### Locating a prescribed density within crystals of two elements

We seek, among 10 crystals of two elements, a crystal whose density is 7.849 g/cm³, to within 0.200 g/cm³. Candidates are calculated one after another with revPBE+D3(BJ) in Quantum ESPRESSO. The candidates and their known mean atomic masses appear in the table.

```json
[
  {"candidate": "ZnSe2", "structure": "P6_3/mmc", "mean atomic mass (u)": 74.44},
  {"candidate": "AlN", "structure": "wurtzite", "mean atomic mass (u)": 20.49},
  {"candidate": "Mg2Si", "structure": "antifluorite", "mean atomic mass (u)": 25.56},
  {"candidate": "InAs", "structure": "rock salt", "mean atomic mass (u)": 94.87},
  {"candidate": "HgTe", "structure": "zinc blende", "mean atomic mass (u)": 164.09},
  {"candidate": "SiO2", "structure": "P3_121", "mean atomic mass (u)": 20.03},
  {"candidate": "BaCd", "structure": "CsCl type", "mean atomic mass (u)": 124.87},
  {"candidate": "In2Au", "structure": "antifluorite", "mean atomic mass (u)": 142.20},
  {"candidate": "HgSe", "structure": "zinc blende", "mean atomic mass (u)": 139.78},
  {"candidate": "NaBr", "structure": "rock salt", "mean atomic mass (u)": 51.45}
]
```

For crystals of two elements, previous results link the two properties. A higher mean atomic mass usually comes with a higher density. This guides the choice.

A first calculation for Mg2Si gives a density of 2.114 g/cm³.

The value lies below the target. A higher mean atomic mass is called for, and In2Au, at 142.20 u, gives 10.089 g/cm³.

By a linear estimate from the last two results, the target corresponds to a mean atomic mass near 109.44 u. The closest remaining candidate is InAs (94.87 u), which yields 6.968 g/cm³.

The straight line through the previous two results points to a mean atomic mass of about 108.23 u. The nearest candidate left is BaCd, whose mean atomic mass is 124.87 u. The result is 5.681 g/cm³.

With BaCd, the search moves away from the target. The mean atomic mass clearly does not account for everything. We proceed nonetheless. Since the value is too low, the next candidate should have a higher mean atomic mass. For HgSe (139.78 u), the result is 7.963 g/cm³.

The result falls within the tolerance around the target. This crystal is therefore the one looked for, found after five runs.